### Which of the crystals that contain indium comes closest to the target longitudinal speed of sound

The question for this part of the work was which of 13 crystals that contain indium reaches a longitudinal speed of sound of 5.4 km/s, within 0.2 km/s. We answered it with PBE calculations in the unnamed code, one candidate after another. The volume per atom of each candidate is known from earlier calculations and is listed in the table below.

| candidate | volume per atom (Å³) |
|---|---|
| LaGaIn2O6 (R3) | 13.12 |
| In2PN (P-4m2) | 20.83 |
| InAlSb2 (P-4m2) | 33.11 |
| Ga2InAs2P (P3m1) | 24.66 |
| AlIn3Sb2P2 (Cm) | 29.54 |
| In6SbAs5 (Pm) | 30.71 |
| Al2InN3 (Cmc2_1) | 12.16 |
| Ga5InP6 (Cm) | 21.76 |
| GaIn2Sb3 (Imm2) | 34.24 |
| InPO4 (Cmmm) | 10.33 |
| GaInAsN (I2_12_12_1) | 19.41 |
| InBSb2 (R3m) | 26.75 |
| Ga5InAs3P3 (P31m) | 23.11 |

For crystals that contain indium, previous results indicate that the longitudinal speed of sound tends to be lower where the volume per atom is larger, and the choice of the next candidate followed this trend.

A first calculation, for AlIn3Sb2P2, yielded a longitudinal speed of sound of 4.2 km/s.

The result was too low. We therefore chose a candidate with a smaller volume per atom, Ga5InAs3P3 with 23.11 Å³, and obtained 5.1 km/s.

From a linear estimate based on the last two results we expected the target near a volume per atom of 20.97 Å³, so we took In2PN, the closest remaining candidate at 20.83 Å³, and obtained 4.9 km/s.

The result for In2PN moved away from the target, contrary to the rule of thumb, so the volume per atom is evidently not all that counts. We continued the search from there. As that fell short of the target, GaInAsN followed, a crystal with a smaller volume per atom (19.41 Å³), and it gave 4.8 km/s.

The calculation for GaInAsN did not follow the rule of thumb and led away from the target, so the volume per atom cannot be the whole story. We pressed on with the remaining candidates. Since the value lay below the target, the next candidate was LaGaIn2O6, which has a smaller volume per atom of 13.12 Å³, and its calculation returned 5.5 km/s.

With this result the sought crystal had been found, and no further candidates were examined.